## Step by step: choosing the biaxial strain in the (111) plane for a wanted maximum atomic spin moment in AlFe3 (Fm-3m)

Our goal was a maximum atomic spin moment of 2.31 μB, within 0.01 μB, for AlFe3 (Fm-3m). The question was which biaxial strain in the (111) plane gave this, and we found out by calculation with WC in SIESTA 5.4.2. The structures used here came from an earlier relaxation with PBEsol. We could only run calculations at -2, -1, 0, +1 and +2 %, so we limited the search to these settings.

The first run, at +2 %, gave 2.36 μB. We had started at one end of the range, and the result there was already too high. Because no setting lay further out on that side, the search could only continue in the other direction. The next run used +1 % and returned 2.34 μB. The value moved toward the target but did not reach it. We went further to −1 %, which gave 2.31 μB. This was within the tolerance, so the search stopped here.